### Finding the thickness of a hydrogen-capped film with (111) faces at which Si (diamond) reaches the wanted band gap

The task was to find, by calculation with PBE in ABINIT, the thickness of a hydrogen-capped film with (111) faces at which Si (diamond) has a band gap of 0.905 eV within 0.030 eV. The crystal structures were relaxed beforehand with a different method, r2SCAN. Keep in mind that we can run it at 6.3, 9.4, 12.6 and 15.7 Å, and at no other setting.

At 6.3 Å, the first calculation gave 1.438 eV. Next comes 9.4 Å, with a result of 1.142 eV. The reason for this choice is that the first run, at an end of the available settings, gave a value that was too high, which leaves only one side open.

Since the last step helped but didn't go far enough, I continued to 12.6 Å. The result was 0.999 eV. That is an improvement, but not yet enough, so the next setting was 15.7 Å, further in the same direction. It gave 0.913 eV. This result is close enough to 0.905 eV, so no further runs are needed. The search took four runs in total.